**How to search crystals of space group I4/mmm that contain silicon for a target density**

Which of these 11 crystals of space group I4/mmm that contain silicon has a density of 2.442 g/cm³, to within 0.300 g/cm³? To find out, we calculate the density for one candidate at a time, using PBE in VASP 6.6.1. The following table gives the mean atomic mass of each candidate. These values are known before the search begins.

| candidate | mean atomic mass (u) |
|---|---|
| Mo3Si | 78.98 |
| Os2Si | 136.18 |
| SiSb2Cl2 | 68.50 |
| Si4N | 25.27 |
| Si5O | 26.07 |
| CoSi2 | 38.37 |
| Be2TlSi2 | 55.71 |
| AlSi2B4 | 18.06 |
| Nb2Si2O | 51.60 |
| Si2As | 43.70 |
| LiSi2 | 21.04 |

Earlier results for crystals of space group I4/mmm that contain silicon show that those with a higher mean atomic mass mostly have a higher density as well. We can use this to guide our choice among the candidates. We start with Nb2Si2O, whose density comes out as 5.348 g/cm³. Since the value exceeds the target, the next candidate should have a lower mean atomic mass. The calculation for Si5O, whose mean atomic mass is 26.07 u, gives 2.873 g/cm³. A linear estimate from the last two results suggests a mean atomic mass of about 21.62 u. Among the crystals still left, LiSi2 is nearest, at 21.04 u. Its result is 2.349 g/cm³. That is within the tolerance, which means we have found the crystal we wanted.